We look for the biaxial strain in the (001) plane that brings the mean nearest-neighbour distance of Ag2S (Cmcm) to 2.407 Å. A deviation of 0.001 Å is allowed. The method is PBEsol, in VASP 6.6.1. The available settings are -1.5, -1, -0.5 and 0 %, and no others.

We begin at 0 % and get 2.417 Å. At this point the value is too high. The next setting follows from a known fact: stretching a crystal usually moves its atoms apart. So we take -1 %. This gives 2.410 Å. A linear estimate from the last two runs gives about -1.43 %. The closest setting we can use is -1.5 %. The result is 2.407 Å. The search ends here. At -1.5 %, the value is 2.407 Å, within the tolerance.